### Finding the biaxial strain in the (001) plane that gives SiC (zinc blende) a desired in-plane stress

At which biaxial strain in the (001) plane does the in-plane stress of SiC (zinc blende) come to −2.46 GPa, within a tolerance of 0.40 GPa? To answer this, a series of PW91 calculations was run in GPAW. Calculations are available only at -1, -0.5, +0.5 and +1 %, so the answer can be given only in terms of these settings.

The first setting tried is −1 %, which gives −4.45 GPa.

The value obtained so far is too low, and since more stretching needs more tensile stress, the next run was placed at +0.5 %, which gave 2.10 GPa.

A linear estimate based on the last two runs puts the target near −0.54 %. Since the closest setting available is −0.5 %, the run is made there, with a result of −2.19 GPa.

No further calculation is required, as this result already lies within the tolerance.

All of the calculations mentioned in this section are gathered in the following table, which preserves the order in which they were made.

| strain (%) | in-plane stress (GPa) |
|---|---|
| −1 | −4.45 |
| 0.5 | 2.10 |
| −0.5 | −2.19 |